The task is to find which of 9 crystals that contain chlorine has a band gap of 1.3 eV, within 0.1 eV. For this, the band gap of one candidate after another is calculated with HSE06, using VASP. The structures were not relaxed in these calculations. They had already been relaxed with PBEsol.

Before the search is started, the mean atomic mass is known for every candidate, as shown below.

| candidate | mean atomic mass (u) |
|---|---|
| BaPbCl6 (R-3m) | 69.7 |
| K2TiCl6 (Fm-3m) | 37.6 |
| Cs2TeCl6 (Fm-3m) | 67.3 |
| NaAgICl (P4/mmm) | 73.3 |
| CsSnIBrCl (P4/mmm) | 98.8 |
| CsMgCl3 (R-3m) | 52.7 |
| Cs2ScAuCl6 (P-3m1) | 72.0 |
| Ca6As2Br3Cl3 (Pmmm) | 52.6 |
| SnClF (P4/nmm) | 57.7 |

The choice of candidates can be guided by earlier results for crystals that contain chlorine. In those, the band gap was mostly smaller when the mean atomic mass was higher. First, Ca6As2Br3Cl3 is calculated, and a value of 2.5 eV is found. The result lies above the target. For this reason Cs2TeCl6 is taken next, as its mean atomic mass is higher (67.3 u). A value of 3.4 eV is obtained. With Cs2TeCl6, the search has moved away from the target, contrary to the rule of thumb. Mean atomic mass is thus only a rough guide, and further candidates are tried. A higher mean atomic mass should bring the value down, so CsSnIBrCl is chosen, with 98.8 u. Its result is 0.4 eV. This result is too low, so a crystal with a lower mean atomic mass is chosen next: NaAgICl, whose mean atomic mass is 73.3 u. It gives 1.4 eV. With this crystal the target is reached, so no further candidates need to be calculated.